Selection of crystals of space group I4/mmm by maximum zone-centre phonon frequency without LO shift

Which of 11 crystals of space group I4/mmm has a maximum zone-centre phonon frequency without LO shift of 346.4 cm⁻¹, within 20.0 cm⁻¹? The maximum zone-centre phonon frequency without LO shift is calculated for one candidate at a time with PET-OMat-S in UPET 0.3.1. The mean atomic mass is available for all candidates before the search. The list follows.

\begin{tabular}{lr}
\hline
candidate & mean atomic mass (u) \\
\hline
Cu3Pb & 99 \\
HfCr2N3 & 54 \\
SnPb2SeS2 & 113 \\
LaMo2B2 & 70 \\
Cd3TeSe2 & 104 \\
Ir3Ru2Si10 & 71 \\
Nb4Sn3 & 104 \\
TaSi2 & 79 \\
YNi2Ge2 & 70 \\
ZrHf2TiN4 & 69 \\
Ba2La2CdO6 & 69 \\
\hline
\end{tabular}

Earlier data on crystals of space group I4/mmm link the mean atomic mass to the maximum zone-centre phonon frequency without LO shift. A higher mean atomic mass there mostly means a lower maximum zone-centre phonon frequency without LO shift. This directs the search.

The first run is for Cu3Pb. Its maximum zone-centre phonon frequency without LO shift is 160.7 cm⁻¹. The result is below the target. The next candidate should have a lower mean atomic mass. TaSi2, at 79 u, gives 341.4 cm⁻¹. The search ends with this crystal, after two runs. Its result is within the tolerance.